Among 14 crystals that contain cobalt, we look for one with a net spin moment per atom outside the frozen 4f shells of 0.49 μB within 0.03 μB. The net spin moment per atom outside the frozen 4f shells is calculated for one candidate at a time with PBE in VASP.

The volume per atom of each candidate is known from earlier calculations. The values are listed below.

```
candidate	structure	volume per atom (Å³)
Ho2Co5B4	C2/m	11.60
Sm4Ga16Co3	P4/mmm	18.12
TbCoSi	Pnma	16.69
Pr2Cr3Co14	R-3m	12.98
TbCo8Si3	C2/c	12.13
SmCo2Si	Pnma	15.56
SmCo4C	P6/mmm	12.31
NdCoPb4	Cmcm	26.69
Tm3Al5Co	R-3	19.30
HoGa2Co3	P6/mmm	14.78
Tm2Co3Si5	Ibam	14.56
HoCo4Pb6	I-42m	21.29
Nd3CoB5P2	Cmcm	14.01
HoCo9Hg2	P4/mbm	13.83
```

Among crystals that contain cobalt, a larger volume per atom mostly goes with a smaller net spin moment per atom outside the frozen 4f shells. This is known from earlier results. We use it to choose the next candidate.

The first candidate is SmCo2Si, with a net spin moment per atom outside the frozen 4f shells of 0.21 μB.

This result is too low, so the next candidate should have a smaller volume per atom. It is SmCo4C, with a volume per atom of 12.31 Å³, and gives 0.47 μB.

This value is within the tolerance. The search ends with this crystal, after two runs.